Matching a target minimum direct gap within a set of crystals that contain aluminium

We searched 8 crystals that contain aluminium for a minimum direct gap of 0.57 eV (within 0.08 eV). The minimum direct gap of each candidate was computed in turn with LDA in Elk 10.4.9. Before the calculations reported here, each structure was relaxed with r2SCAN.

The mean atomic mass is already known for every candidate and is listed below.

| candidate | mean atomic mass (u) |
|---|---|
| Al3InN4 (Pm-3m) | 31 |
| Al2GaSb3 (I-4m2) | 81 |
| Al3SbAs2 (P3m1) | 59 |
| AlSb (zinc blende) | 74 |
| AlInAsP (Pmm2) | 62 |
| NbAlO4 (P-4m2) | 31 |
| ScAlN2 (R-3m) | 25 |
| AlCuSe2 (P6_3/mmc) | 62 |

For crystals that contain aluminium, earlier results indicate that the minimum direct gap is mostly smaller where the mean atomic mass is higher. We rely on this when choosing candidates.

The search starts with AlCuSe2, which gives 1.10 eV.

This is too high, so we turn to a crystal with a higher mean atomic mass: AlSb, whose mean atomic mass is 74 u. It gives 1.25 eV.

The result for AlSb moved away from the target, against the rule of thumb, so the mean atomic mass is not all that matters here. We continue the search. Since the value is too high, the next candidate should have a higher mean atomic mass. We chose Al2GaSb3, with 81 u, and found 0.56 eV.

This is within the tolerance of the target value, so this crystal is the one we were looking for, found after three runs.